The target is a density of 8.695 g/cm³ ± 0.040 g/cm³ for HfAl2PbO6 (I-42m). The pressure is varied and each setting is evaluated with PBEsol in VASP 6.6.1. Calculations are available only at the following settings: 0, 5, 10 and 20 GPa.

At 5 GPa, the initial calculation yields 8.883 g/cm³.

The current value is too high. Since pressure raises the density, the next run uses 0 GPa and gives 8.670 g/cm³.

As this is within tolerance of the target value, no further runs are needed.